For Y2GaInSe6 (P-6m2), we search for the pressure that gives a volume per atom of 26.1 Å³ within 0.1 Å³. The calculations use PBEsol in GPAW 26.7.0. The available settings are 0, 2, 4 and 6 GPa, and no others.

The search begins at 0 GPa, where the result is 26.9 Å³. The current result is too high. It is known that pressure lowers the volume per atom. The search accordingly steps to 4 GPa, where the value becomes 25.4 Å³. From a linear estimate through the last two runs, the target lies at about 2.1 GPa. The closest setting we can use is 2 GPa, which gives 26.1 Å³. The result meets the target within the tolerance, and the search stops after three runs.